## Setting the mean nearest-neighbour distance of Al3In3As2P4 (Cm) by means of share of P replaced by Sb

At which share of P replaced by Sb does the mean nearest-neighbour distance of Al3In3As2P4 (Cm) come to 2.617 Å, within 0.009 Å? The search answers this with MACE-MPA-0+D3(BJ) calculations in MACE 0.3.16. Calculations are available only at 0, 25, 50, 75 and 100 %.

Run 1 is at 0 % and gives 2.423 Å. A value that is too low came from the first run. That run used a setting at the end of the range. The remaining candidates all lie on one side. 25 % comes next. The result is 2.446 Å. Further in the same direction lies 75 %. The run there gives 2.552 Å. The direction is right, the step too short. The next setting is 100 %. It yields 2.613 Å. The tolerance is met. The search took four runs in total.